For HfTa2Mo2C5 (C2/m), we look for the shear strain between [100] and [010] at which the mean nearest-neighbour distance comes to 2.167 Å, allowing a deviation of 0.001 Å. Each run uses PBE in the unnamed plane-wave code. Calculations are available only at the following settings: 0, +1.5, +3 and +4.5 %.

A first calculation at 0 % returns 2.178 Å. Our first choice was an extreme setting, and it produced a value that is too high. Only one side of the range is left to search. Running +1.5 % gives 2.176 Å. Still short of the target, so we continue to +3 %, which gives 2.173 Å. Moving further in the same direction, to +4.5 %, we obtain 2.166 Å. Since this result is within the tolerance of the target, no further run is needed. By interpolation, the setting for exactly 2.167 Å is about +4.29 %.